Which of these 10 crystals that contain tantalum has a shear modulus of 70.0 GPa, within 6.0 GPa? We calculate the shear modulus one candidate at a time, using MACE-MPA-0 in MACE. The candidates and their volume per atom, as found in earlier calculations, are as follows.

| candidate | structure | volume per atom (Å³) |
|---|---|---|
| TaVC | P-3m1 | 12.5 |
| TiTaZnSi | Fmmm | 15.2 |
| Ta2W2Si7Ge | Pm | 14.1 |
| Ta5NbC6 | Cmmm | 11.2 |
| TaSi5C6 | P3m1 | 11.2 |
| HfTa4C5 | Immm | 11.4 |
| TaW7 | Cmmm | 16.3 |
| Ba2TaSnO6 | Fm-3m | 15.4 |
| Ta2NbC3 | Immm | 11.3 |
| Ta3NbRu4 | I4/mmm | 16.2 |

The choice follows a trend seen in earlier results. For crystals that contain tantalum, those with a larger volume per atom mostly have a lower shear modulus.

The first run is on Ta5NbC6. It gives 210.6 GPa.

Above target. Next candidate: Ta3NbRu4, whose volume per atom is larger at 16.2 Å³. Result: 67.2 GPa.

This crystal fits the target 70.0 GPa. The search ends here, after two runs.